**Looking through crystals that contain tantalum for the right mean nearest-neighbour distance**

My goal was to find, among 16 crystals that contain tantalum, one whose mean nearest-neighbour distance comes to 2.4549 Å within 0.0100 Å. I ran r2SCAN+D3(BJ) calculations in VASP for one candidate at a time.

I already had the mean atomic mass for all of them:

| candidate | mean atomic mass (u) |
|---|---|
| ZrTaSe4 (P-3m1) | 98.01 |
| TaReTe2S2 (P-6m2) | 114.41 |
| TaWSe2S2 (P3m1) | 97.81 |
| TaNbS4 (Pc) | 67.02 |
| TaWTe2Se2 (P-6m2) | 129.66 |
| TaSe2 (CdI2 type) | 112.96 |
| TaPt2Te6 (C2/m) | 148.52 |
| TaS2 (Pa-3) | 81.69 |
| TaW3TeS7 (Cm) | 90.37 |
| TaAlSe2S2 (Pm) | 71.67 |
| TaNbW2Se8 (Pmm2) | 106.11 |
| ZrTaW2Se8 (Pmm2) | 105.97 |
| Ta3NbSe8 (R3m) | 105.63 |
| TaPtTe4 (P2/m) | 147.74 |
| TaPtSe4 (P-3m1) | 115.32 |
| ZrTaW2Se5S3 (Pm) | 94.24 |

From what we already know about crystals that contain tantalum, a larger mean nearest-neighbour distance usually comes with a higher mean atomic mass. That guided the next pick.

For TaS2, my first calculation, I got 2.4731 Å.

The result exceeded the target, and a candidate with a lower mean atomic mass was chosen, TaAlSe2S2 at 71.67 u. This gave 2.4535 Å.

The calculation for TaAlSe2S2 gives 2.4535 Å, which meets the target. That was after two runs.